### TaSi2C3 (P3m1): finding the biaxial strain in the (11-20) plane that gives the wanted mean nearest-neighbour distance

Here we look for a biaxial strain in the (11-20) plane that brings the mean nearest-neighbour distance of TaSi2C3 (P3m1) to 1.9553 Å. The tolerance is 0.0007 Å. The runs use MACE-MPA-0 in MACE 0.3.16. Keep the available settings in mind. They are -0.5, 0, +0.5 and +1 %, and nothing in between.

Our first setting is +1 %. It gives 1.9582 Å. The last value was too high. Since stretching a crystal usually moves its atoms apart, the right move is toward 0 %. The result there is 1.9513 Å.

Using a straight line through the last two runs, we expect the target near +0.58 %. The closest setting is +0.5 %, and it gives 1.9548 Å. That falls within the tolerance. We are done after three runs.

The table below lists all of these runs, in the order they were made.

```
strain (%),mean nearest-neighbour distance (Å)
1,1.9582
0,1.9513
0.5,1.9548
```